Memo: which of the crystals of four elements meets the wanted formation energy

Goal: among 14 crystals of four elements, find one with a formation energy of -1.08 eV/atom within 0.10 eV/atom. The formation energy is computed with PBE in SIESTA for one candidate after another.

The candidates and their volumes per atom, taken from earlier calculations, are listed below.

| candidate | structure | volume per atom (Å³) |
|---|---|---|
| BaCaFeH6 | F-43m | 11.84 |
| Lu2ScInN4 | I-4m2 | 13.09 |
| InGaZnO4 | R3m | 12.27 |
| TiTaAlC | R3m | 14.39 |
| Mg4SiGeO8 | F-43m | 10.16 |
| SrTi2PbO6 | Fm-3m | 12.41 |
| Na4TaSbAs4 | I222 | 29.20 |
| Li4CdRh2Pb | R3m | 16.19 |
| ScInSi2O7 | C2 | 12.15 |
| Cu4SiSnO8 | P2/m | 10.62 |
| BiSbTe2Se | Pm | 32.87 |
| PtIrSiGe | Pm | 15.74 |
| Au4Pb2SbP3 | Cm | 24.08 |
| CaHgGeSe3 | P-6 | 32.23 |

Among crystals of four elements, a larger volume per atom has mostly gone with a higher formation energy in earlier results, so I chose the next candidate on that basis.

For Mg4SiGeO8, the first candidate, I get -2.50 eV/atom. That is too low, so the next candidate should have a larger volume per atom. I chose Au4Pb2SbP3, whose volume per atom is 24.08 Å³. It gives 0.03 eV/atom. A linear estimate from the last two results points to a volume per atom near 17.97 Å³. The closest remaining crystal is Li4CdRh2Pb, at 16.19 Å³, which gives -0.26 eV/atom. Since the result is above the target, I picked a crystal with a smaller volume per atom: Cu4SiSnO8, at 10.62 Å³. It gives -1.11 eV/atom. The result meets the target value -1.08 eV/atom, so this is the crystal I was looking for.